We want a minimum optical phonon frequency of 227.2 cm⁻¹ for SiO2 (rutile), within 0.1 cm⁻¹. The setting to change is the biaxial strain in the (001) plane. All runs are PBE calculations in VASP 6.6.1. The available settings are -1.5, 0, +1.5 and +3 %. Runs at any other setting are not possible.

We start at +1.5 %. The result is 226.8 cm⁻¹.

The value is too low. We do not yet know the direction, so a second run is made at -1.5 %. The result is 218.1 cm⁻¹.

We moved the wrong way. At +3 %, on the other side, we get 227.1 cm⁻¹.

The value matches 227.2 cm⁻¹ within the tolerance, and no further run is needed.